Screening crystals that contain germanium for a crystal with a given maximum zone-centre phonon frequency without LO shift

Which of 11 crystals that contain germanium has a maximum zone-centre phonon frequency without LO shift of 215 cm⁻¹, within 20 cm⁻¹? We answer this by calculating candidates one by one with PET-OMAD-S in UPET. Earlier calculations provide the volume per atom of each candidate, and we list these values here.

| candidate | volume per atom (Å³) |
|---|---|
| Cs2GeSnCl6 (P4/mmm) | 30.9 |
| SiGePb2 (C2/m) | 30.5 |
| ZnGeN2 (R3m) | 11.5 |
| Sc2CuGeN4 (P-6m2) | 12.0 |
| ZrMoSiGe (P4/mmm) | 16.0 |
| Si5Ge (P3m1) | 20.4 |
| Si9Ge (R3m) | 20.3 |
| Mo3Ge (Pm-3n) | 14.8 |
| CaGe2 (R-3m) | 23.4 |
| Si3Ge3N8 (P-6) | 11.4 |
| YGeSbS4 (I-4m2) | 22.8 |

For crystals that contain germanium, a larger volume per atom mostly goes with a lower maximum zone-centre phonon frequency without LO shift, as earlier results show. We use this to choose among the candidates.

Starting with ZrMoSiGe, we obtain 323 cm⁻¹.

This is too high, so we turn to a crystal with a larger volume per atom: Si9Ge, with 20.3 Å³. It gives 500 cm⁻¹.

The result for Si9Ge moved away from the target, against the rule of thumb, so the volume per atom is evidently not all that matters. Since the result is too high, we move to Cs2GeSnCl6, whose volume per atom of 30.9 Å³ is larger. Its result is 234 cm⁻¹.

This crystal is the one we were looking for, found after three runs.